**Searching films with (110) faces for a wanted electron affinity**

We have 12 films with (110) faces to choose from. We want one with an electron affinity of 4.009 eV, give or take 0.100 eV. Each candidate is calculated in turn with HSE06@PBE in GPAW 26.7.0. Before these calculations, the structures had been relaxed with PBE.

From earlier calculations, each candidate has a known band gap. The table collects them.

<table>
<tr><th>candidate</th><th>crystal structure</th><th>film</th><th>band gap (eV)</th></tr>
<tr><td>AlP(110)</td><td>zinc blende</td><td>11.7 Å</td><td>2.011</td></tr>
<tr><td>CaSeO3(110)</td><td>Pnma</td><td>5.2 Å</td><td>6.007</td></tr>
<tr><td>RbAu(110)</td><td>CsCl type</td><td>14.8 Å</td><td>0.972</td></tr>
<tr><td>Li2O(110)</td><td>antifluorite</td><td>11.5 Å</td><td>4.853</td></tr>
<tr><td>Na2Te(110)</td><td>–</td><td>8 Å, Na at the surface</td><td>2.570</td></tr>
<tr><td>Si(110)</td><td>diamond</td><td>7.7 Å, H-capped</td><td>1.881</td></tr>
<tr><td>Ba2YTaO6(110)</td><td>Fm-3m</td><td>6.0 Å</td><td>3.581</td></tr>
<tr><td>Cs2SnI4Br2(110)</td><td>Imm2</td><td>13.7 Å</td><td>1.487</td></tr>
<tr><td>Cd2TeSe(110)</td><td>–</td><td>9 Å, Se at the surface</td><td>1.718</td></tr>
<tr><td>ZnO(110)</td><td>zinc blende</td><td>6.5 Å</td><td>2.949</td></tr>
<tr><td>MgO(110)</td><td>rock salt</td><td>9.0 Å</td><td>3.617</td></tr>
<tr><td>GaAgSe2(110)</td><td>I-42d</td><td>6.4 Å</td><td>2.466</td></tr>
</table>

Earlier results for films with (110) faces link the two properties the opposite way: a larger band gap mostly comes with a smaller electron affinity. This holds for films with (110) faces, and we use it to guide the choice.

Our first calculation is for AlP(110). It gives 4.185 eV. This is too high, so we go to a crystal with a larger band gap. That is GaAgSe2(110), with 2.466 eV. Its result is 3.981 eV. The search is over after two runs: this crystal is the one we were looking for.